Calculations with PET-OMat-S in UPET were used to find the strain along [110] under uniaxial stress that brings the transverse strain of Pt6PbSb (P4/mmm) to −0.371 % within 0.070 %. Calculations are available only at -1.5, -0.75, +0.75 and +1.5 %.

The search starts at +1.5 %, with a result of −0.680 %. Because a crystal that is stretched in one direction usually shrinks across it and the present value is too low, setting −0.75 % was taken next. It gave 0.316 %. From a straight line through the previous two runs, the target is expected at about +0.80 %. The next run was therefore made at +0.75 % and gives −0.342 %. The deviation from the target of −0.371 % is within the tolerance, and the search ends after three runs.